Calculations with PBEsol in SIESTA are used to find the biaxial strain in its plane at which the density of states near the Fermi level of MoSnS4 (single layer) comes to 0.37 states/eV per atom, within 0.01 states/eV per atom. Only the settings -1, 0, +1 and +2 % are available for the runs.

A first run was made at 0 %, giving 0.34 states/eV per atom.

The result is too low. Since one run does not show which way to go, a second run was made at -1 %, giving 0.31 states/eV per atom.

Drawing a straight line through the last two results gives about +1.0 % for the target. At +1 %, the nearest setting available, 0.37 states/eV per atom was found.

As the target is reached within the tolerance, the search is stopped. Three runs were made in all.